Among 17 films with (010) faces, one with a density of states near the Fermi level of 0.659 states/eV per atom, within 0.030 states/eV per atom, is sought. Calculations use PBEsol in Quantum ESPRESSO 7.5, one candidate per run. For each candidate, mean nearest-neighbour distance is already available from earlier calculations:

| candidate | crystal structure | film | mean nearest-neighbour distance (Å) |
|---|---|---|---|
| WMo(010) | Cmme | 8.9 Å | 2.657 |
| ZrTiNbN3(010) | Imm2 | 8.8 Å | 2.121 |
| CoNiSi(010) | Pnma | 7.3 Å | 2.266 |
| HfTiSi2(010) | P2_1/m | 5.5 Å | 2.479 |
| AgW3(010) | Cmmm | 6.6 Å | 2.672 |
| Nb3CN2(010) | Amm2 | 18.3 Å | 2.065 |
| Ti2SiGe(010) | P-6m2 | 7.0 Å | 2.440 |
| Ba2CuO3(010) | Immm | 6.2 Å | 2.151 |
| Ti2VCN2(010) | Immm | 8.3 Å | 1.997 |
| YNi(010) | Pnma | 6.1 Å | 2.576 |
| LaAu(010) | Cmcm | 11.4 Å | 3.086 |
| TaNbN2(010) | Pmm2 | 4.4 Å | 2.098 |
| Hf2TiMoC4(010) | C2/m | 7.9 Å | 2.096 |
| Nb2W3(010) | Fmmm | 9.0 Å | 2.710 |
| Zr2Hf3C5(010) | Immm | 9.3 Å | 2.265 |
| Ta3CN2(010) | Ama2 | 9.0 Å | 2.036 |
| Zr2GaSb(010) | Amm2 | 3.9 Å | 2.746 |

For films with (010) faces, earlier results show that those with a larger mean nearest-neighbour distance mostly have a higher density of states near the Fermi level. The next candidate is chosen on this basis. The search starts with Hf2TiMoC4(010), which gives 0.331 states/eV per atom. To raise the value, a crystal with a larger mean nearest-neighbour distance is taken: HfTiSi2(010), at 2.479 Å. Its result is 0.524 states/eV per atom. By a linear estimate from the last two results, the target lies at a mean nearest-neighbour distance near 2.747 Å. Zr2GaSb(010), at 2.746 Å, is the closest remaining candidate and gives 1.300 states/eV per atom. A straight line through the last two results places the target at a mean nearest-neighbour distance of about 2.525 Å. Of the remaining candidates, YNi(010) is nearest, at 2.576 Å, and gives 0.670 states/eV per atom. This crystal meets the target of 0.659 states/eV per atom within tolerance. The search ends after four runs.